The task is to find, among 13 crystals of three elements, one whose band gap is 1.87 eV within 0.30 eV. Calculations use PBE0 in VASP 6.6.1, one crystal at a time. Structures were relaxed beforehand with PBEsol. Known mean atomic masses of the candidates:

```
candidate     structure  mean atomic mass (u)
Cd2TeSe             R3m                   108
In3As2P          Cmc2_1                    88
LiTaO3              R3c                    47
AlIn3N4           P-43m                    53
Mg2AsI             P3m1                    63
ScPtSb     half-Heusler                   121
YPO4             P6_222                    31
ScGaO3              R3c                    33
HfGeO4            F-43m                    53
GaIn3As4          P-43m                    89
ZrTiO4            P-4m2                    34
PbTiO3              R3m                    61
LaPO4            P6_222                    39
```

The choice is guided by earlier results for crystals of three elements: where the mean atomic mass is higher, the band gap is mostly smaller.

For LaPO4, the first candidate, the result is 7.92 eV. Too high. Next comes ScPtSb, with a higher mean atomic mass of 121 u, giving 1.67 eV. With this result the search is complete: this crystal meets 1.87 eV.